Sought here is a crystal among 11 crystals that contain ruthenium with a formation energy of -0.3974 eV/atom, within 0.0800 eV/atom. Values come from PBEsol in Quantum ESPRESSO 7.5, one candidate at a time. Listed below is the mean nearest-neighbour distance for each candidate, taken from earlier calculations.

| candidate | structure | mean nearest-neighbour distance (Å) |
|---|---|---|
| BaRu3Pb2O9 | P4/mmm | 2.131 |
| Sr2HfRuO6 | C2/m | 2.095 |
| BaSrRu2O6 | Amm2 | 2.107 |
| Sc2TaNbFe2Ru2 | P4mm | 2.648 |
| RuWO4 | Cmmm | 1.959 |
| GaRu3 | I4/mmm | 2.618 |
| RuWN | P4/nmm | 2.295 |
| KLaRu2O6 | P4/mmm | 2.090 |
| Ru3Ge2 | P-6m2 | 2.448 |
| CoRuSi4 | P4/mmm | 2.316 |
| RuW7 | P-4m2 | 2.569 |

Guiding the choice is a trend from earlier results for crystals that contain ruthenium: those with a larger mean nearest-neighbour distance mostly have a higher formation energy.

For Ru3Ge2, the first candidate, the formation energy is 0.0787 eV/atom. Since the result exceeds the target, CoRuSi4 follows, with a smaller mean nearest-neighbour distance of 2.316 Å, and yields -0.4438 eV/atom. This is the crystal that was looked for. It meets -0.3974 eV/atom, and the search needed two runs.